A search over the pressure for a chosen minimum optical phonon frequency of GeO2 (rutile)

We determine, through calculations with PBEsol in Quantum ESPRESSO, the pressure at which the minimum optical phonon frequency of GeO2 (rutile) equals 146.6 cm⁻¹ within 1.0 cm⁻¹. Runs were possible at 0, 3, 6, 9 and 12 GPa and at no other settings, which limits the question to these points.

Starting at 6 GPa, the calculation returns 133.9 cm⁻¹. The result lies below the target, and with only one run the direction is unknown, so a second run follows at 9 GPa, giving 127.1 cm⁻¹. The straight line through the two latest points crosses the target at about 0.4 GPa, and the nearest available setting, 0 GPa, yields 147.1 cm⁻¹. After three runs, the setting 0 GPa gives 147.1 cm⁻¹, which meets the target of 146.6 cm⁻¹.